The question was at which pressure the lattice parameter c of AuPdSn8 (C222) would reach 6.473 Å, within 0.010 Å, and we answered it with PBEsol calculations in SIESTA 5.4.2. Only the settings 0, 2, 4 and 8 GPa are admissible for the calculations.

We opened with a run at 8 GPa. It returned 6.269 Å. At this point the value was too low. We knew that pressure usually shortens the lattice parameters, so we moved to 4 GPa, which gave 6.365 Å. The linear estimate from the last two runs put the target at about −0.5 GPa, so we went to 0 GPa, the nearest available setting. That gave 6.475 Å. This was close enough to 6.473 Å, so no further runs were needed.